Biaxial strain in the (0001) plane needed for a given minimum direct gap in MgMoN2 (P6_3/mmc)

For MgMoN2 (P6_3/mmc), the aim is to locate the biaxial strain in the (0001) plane at which the minimum direct gap equals 1.628 eV within 0.010 eV. The runs below were done with optB88-vdW in CP2K 2026.2. Atomic positions and cells were taken from a prior relaxation with PBEsol. For this question the available runs cover -1.5, 0, +1.5 and +3 % only.

The first run, at 0 %, gives 1.714 eV. This is too high, and since a single run does not show which way to go, a second one is made at -1.5 %, giving 1.832 eV. By a linear estimate from the last two runs, the target should lie near +1.1 %. Using the closest available setting, +1.5 %, gives 1.621 eV. The result lies within the allowed deviation from the target, so the search ends after three runs.

All runs from the steps above are collected in the table below, kept in the order in which they were done.

| strain (%) | minimum direct gap (eV) |
|---|---|
| 0 | 1.714 |
| -1.5 | 1.832 |
| 1.5 | 1.621 |